Setting the pressure for a target lattice parameter c in YAgSO (I-4m2)

We look for the pressure that gives YAgSO (I-4m2) a lattice parameter c of 10.635 Å, within 0.020 Å, using PBE calculations in the unnamed plane-wave code. The available runs cover 0, 2, 4 and 6 GPa and nothing in between.

We start at 0 GPa and obtain 10.763 Å. The value so far is too high. Since pressure usually shortens the lattice parameters, the next setting to try is 4 GPa, which gives 10.508 Å. A linear estimate from the last two results points to about 2.0 GPa. We run the nearest available setting, 2 GPa, and get 10.622 Å. With the target reached within the tolerance, no further runs are needed. In total the search took three runs.